We look for the strain along [010] under uniaxial stress that brings the volume per atom of Nb2CN (Pmmm) to 11.280 Å³, allowing a deviation of 0.004 Å³. The runs are MACE-MPA-0 calculations carried out in MACE 0.3.16. Here the available settings are 0, +0.75, +1.5 and +2.25 %, and results exist for no others.

The search opens with a run at 0 %, which gives 11.196 Å³.
We know that stretching a crystal usually gives it more volume. With the value so far too low, this tells us to continue with +0.75 %, and that run yields 11.222 Å³.
A straight line through the last two runs reaches the target at about +2.42 %. The nearest available setting is +2.25 %, which gives 11.277 Å³.
With this result inside the tolerance, the search is finished.